Search among crystals that contain tin for a target density

Sought is the crystal among 13 crystals that contain tin with a density of 5.36 g/cm³, within 0.20 g/cm³. The density is calculated one candidate at a time with PET-OMat-S in UPET.

For each candidate, the known mean atomic mass is given in the following table.

| candidate | mean atomic mass (u) |
|---|---|
| Zr3TiAl3Sn (Pm) | 65.1 |
| IrSn (NiAs type) | 155.5 |
| Ni3Sn (Fm-3m) | 73.7 |
| Sn2TeS (C2/m) | 99.3 |
| Cd2Sn2PbS5 (I4/mmm) | 83.0 |
| Ba3Al2Sn2 (Immm) | 100.5 |
| Si3SnC4 (P-43m) | 31.4 |
| ZnCdCu4Sn2S8 (P-42m) | 57.9 |
| Ni3Ag3Sn2 (Amm2) | 92.1 |
| Sn2PN (R-3m) | 70.6 |
| La2ZnCu2Sn (Pc) | 98.2 |
| SnSiO4 (I4_1/amd) | 35.1 |
| FeNiSn2 (P6/mmm) | 88.0 |

Among crystals that contain tin, a higher mean atomic mass has mostly been found together with a higher density in earlier calculations, and the search is guided accordingly.

1. First, Sn2TeS is calculated. Its density is 5.72 g/cm³.
2. This is too high, so a crystal with a lower mean atomic mass is taken next: Ni3Ag3Sn2, with 92.1 u. It gives 9.51 g/cm³.
3. The value for Ni3Ag3Sn2 departs from the target despite the rule of thumb, indicating that the mean atomic mass is not decisive by itself. The search proceeds. Since the value is too high, Si3SnC4 is calculated next for its lower mean atomic mass of 31.4 u. The result is 4.42 g/cm³.
4. From a straight line through the two latest results, a mean atomic mass of about 42.6 u is expected. Of the remaining crystals, SnSiO4 (35.1 u) is nearest, giving 5.31 g/cm³.

With four runs made in total, this crystal is identified as the one sought.